This section looks at the lattice parameter c of AlIn4P5 (Imm2). We look for the pressure where it equals 5.79 Å, within 0.01 Å. All runs use PBE in GPAW. The runs are limited to 0, 2, 4, 6 and 8 GPa.

At 6 GPa, the first run gives 5.70 Å. The result was too low, so the setting had to change. From physics, pressure usually shortens the lattice parameters. This points to 4 GPa, which gave 5.74 Å.

We draw a straight line through the last two results. It meets the target at about 1.5 GPa. So we run at 2 GPa, the closest available setting, and get 5.79 Å. This is within the tolerance of the target, so the search ends.